## Finding a suitable minimum direct gap among crystals that contain zinc

The aim is to find, among 9 crystals that contain zinc, a crystal with a minimum direct gap of 2.17 eV, allowing 0.10 eV. Calculations with LAK in VASP are done for one candidate after another. Structural relaxation had been carried out beforehand with PBEsol, and these structures were used without change.

The table below lists the mean atomic mass of each candidate, which is already known.

```
candidate	structure	mean atomic mass (u)
MgZn4Se5	R3m	68.1
ZnPbTe2	P-4m2	131.9
Zn6TeS5	P3m1	56.7
ZnS	wurtzite	48.7
Mg3ZnO4	Pm-3m	25.3
Mg3ZnO4	Cmmm	25.3
ZnO	P6_3mc	40.7
MgZnSi2N4	P2_1	25.2
ZnAl2Se4	I-4	62.2
```

For crystals that contain zinc, earlier results indicate that the minimum direct gap is mostly smaller where the mean atomic mass is higher. This relation helps in choosing which candidate to try.

For ZnAl2Se4, the first candidate, the calculated minimum direct gap is 3.37 eV. Since the value is too high, we move to a crystal with a higher mean atomic mass, namely MgZn4Se5 at 68.1 u. Its result is 2.51 eV. As the value is too high, the next candidate should have a higher mean atomic mass. For ZnPbTe2, with 131.9 u, the calculation gives 1.67 eV. The search can be summarised briefly. Its guiding rule and the values found so far indicate a mean atomic mass between 68.1 u and 131.9 u for the wanted crystal. No candidate left to try has a value in that window, and so the search concludes without a result. Across the three runs, the value nearest the mark was 2.51 eV, obtained for MgZn4Se5.